# The effective hole mass of crystals that contain aluminium and the search for a target value

This part of the report searches 9 crystals that contain aluminium for one with an effective hole mass of 0.31 mₑ, within 0.04 mₑ, and the effective hole mass of each candidate is calculated in turn with RPBE in SIESTA 5.4.2. The geometries were not relaxed as part of these calculations, but had been relaxed beforehand with PBEsol. Earlier calculations provide the minimum direct gap of all the candidates, and these values are collected in the following table.

\begin{tabular}{lrr}
\hline
candidate & structure & minimum direct gap (eV) \\
\hline
BaZrAl2O6 & R32 & 3.1 \\
AlIn2AsP2 & P3m1 & 1.0 \\
BaAl2SnO6 & R32 & 0.4 \\
Al5SbP4 & I-4 & 1.7 \\
Al4Ga4Sb3As5 & Pm & 0.4 \\
AlGa4InP6 & R3 & 1.5 \\
ScAl2GaO6 & Pm & 3.6 \\
Al5In2As7 & I-4m2 & 1.4 \\
AlGaIn4P6 & P3m1 & 0.7 \\
\hline
\end{tabular}

Since earlier results for crystals that contain aluminium show that a larger minimum direct gap generally comes with a larger effective hole mass, this was used as a guide in the search.

1. I started with Al5In2As7, and its effective hole mass comes out as 0.21 mₑ.
2. Since the result is too low, I chose a crystal with a larger minimum direct gap next, namely AlGa4InP6 (1.5 eV), and it gives 0.30 mₑ.

With a result of 0.30 mₑ, AlGa4InP6 meets the target of 0.31 mₑ, and the search was completed in two runs.